A screen of crystals of three elements for a given density

This record asks which of 15 crystals of three elements has a density of 3.74 g/cm³, to within 0.30 g/cm³. The density is calculated for one candidate at a time with PBE in SIESTA 5.4.2.

Each candidate's mean atomic mass, known in advance, is as follows.

<table>
<tr><th>candidate</th><th>structure</th><th>mean atomic mass (u)</th></tr>
<tr><td>ZrCoH2</td><td>Cmmm</td><td>38.0</td></tr>
<tr><td>Ga4AsN3</td><td>P3m1</td><td>49.5</td></tr>
<tr><td>Al2CS</td><td>R-3m</td><td>24.5</td></tr>
<tr><td>HfMoP2</td><td>P-3m1</td><td>84.1</td></tr>
<tr><td>Cs2MnS2</td><td>Ibam</td><td>77.0</td></tr>
<tr><td>FeNi2Sn3</td><td>Cmmm</td><td>88.2</td></tr>
<tr><td>Na2PtO2</td><td>Immm</td><td>54.6</td></tr>
<tr><td>Zr3TiO8</td><td>P-43m</td><td>37.5</td></tr>
<tr><td>K2LiSb</td><td>Cmcm</td><td>51.7</td></tr>
<tr><td>Li2CuO2</td><td>Immm</td><td>21.9</td></tr>
<tr><td>Rb5CuSe3</td><td>P-62m</td><td>80.9</td></tr>
<tr><td>WMoO5</td><td>Pmma</td><td>51.4</td></tr>
<tr><td>AlInO3</td><td>R3c</td><td>38.0</td></tr>
<tr><td>Ta3Nb4C7</td><td>C2/m</td><td>71.3</td></tr>
<tr><td>HfNiGe</td><td>half-Heusler</td><td>103.3</td></tr>
</table>

Among crystals of three elements, a higher mean atomic mass has mostly gone with a higher density in earlier results. The search used this as a guide. First candidate: Zr3TiO8, 5.57 g/cm³. With the result too high, the next choice is Li2CuO2, which has a lower mean atomic mass (21.9 u). The calculation gives 3.54 g/cm³. This crystal is therefore the one sought, and the search ends here.